The task is to find the biaxial strain in the (0001) plane that brings the in-plane stress of CuSe (P6_3/mmc) to 2.5 GPa, within 0.3 GPa. Each run is a calculation with PET-OMat-S in UPET. The choice of setting is limited. A run can be made at -1.6, -0.8, +0.8 and +1.6 % only.

The first run, at +0.8 %, gives 1.4 GPa.

The current value is too low. We recall that more stretching needs more tensile stress. This points to +1.6 % as the next setting, and the calculation gives 2.7 GPa. The result is close enough to 2.5 GPa. The search is complete after two runs.